This example asks at which strain along [0001] under uniaxial stress the density of Mo2As2O (R-3m) equals 5.87 g/cm³, to within 0.01 g/cm³. We answer it by calculations in VASP 6.6.1 with r2SCAN. Calculations are available only at the following settings: -1.5, 0, +1.5 and +3 %.

The search begins at 0 %, where the result is 5.95 g/cm³. The value so far is too high. Since stretching a crystal usually lowers its density, the next setting should lie on the side this indicates, so we try +3 %. It gives 5.79 g/cm³.

Taking the last two runs and joining them with a straight line, we expect the target at roughly +1.5 %. The closest available setting, +1.5 %, gives 5.87 g/cm³. That is close enough to 5.87 g/cm³, and the search stops after three runs.

All the runs discussed so far appear in the table below, listed in the order they were done.

| strain (%) | density (g/cm³) |
|---|---|
| 0 | 5.95 |
| 3 | 5.79 |
| 1.5 | 5.87 |